At which biaxial strain in the (0001) plane does Ti5Sn3 (P6_3/mcm) reach a mean nearest-neighbour distance of 2.760 Å, within 0.003 Å? We answer this with PET-OMat-S calculations in UPET. Runs can only be done at -2.4, -1.2, 0, +1.2 and +2.4 %.

Starting at +1.2 %, the calculation yields 2.769 Å.

So far the result is too high. Given that stretching a crystal usually moves its atoms apart, -1.2 % is the natural next step, and it gives 2.736 Å.

Linearly, the last two runs point to about +0.5 %. Running at 0 %, the nearest available, yields 2.753 Å.

Among the available settings, none meets 2.760 Å within the tolerance. The two neighbours 0 % and +1.2 % enclose it, with 0 % closest at 2.753 Å. Linear interpolation between their results gives about +0.5 %.